The aim is to find the biaxial strain in the (001) plane at which the mean nearest-neighbour distance of GaInP2 (P-4m2) reaches 2.4069 Å, within 0.0020 Å. Calculations with PBEsol in VASP answer this. Each calculation must use one of the settings -2, -1, 0, +1 and +2 %. Settings outside this list are not available.

Starting at -2 %, the calculation returns 2.3990 Å. It is known that stretching a crystal usually moves its atoms apart. With the current value too low, this fixes the side on which the next setting lies. The run at 0 % gave 2.4165 Å.

The last two runs suggest, by a linear estimate, a setting of about -1.1 %. The closest available one is -1 %. It gives 2.4077 Å. The target was 2.4069 Å, and this result lies within the tolerance. The search therefore ends.